This page records a search for the biaxial strain in the (010) plane that gives GaInSbAs (Pmm2) a mean nearest-neighbour distance of 2.593 Å, within 0.002 Å. All runs were made with r2SCAN in GPAW. Only the settings -1.5, -0.75, 0, +0.75 and +1.5 % can be used for the runs.

A first run at 0 % gives 2.589 Å.

It is known that stretching a crystal usually moves its atoms apart. With the current value too low, the search was therefore moved to +1.5 %, which gave 2.609 Å.

As the target is bracketed by 0 % and +1.5 %, the run at +0.75 % is made next. It gives 2.599 Å.

The target of 2.593 Å could not be met within the tolerance. It lies between the results for 0 % and +0.75 %, two neighbouring settings, of which 0 % comes closer with 2.589 Å. Interpolating linearly between the two results, 2.593 Å is reached at about +0.30 %.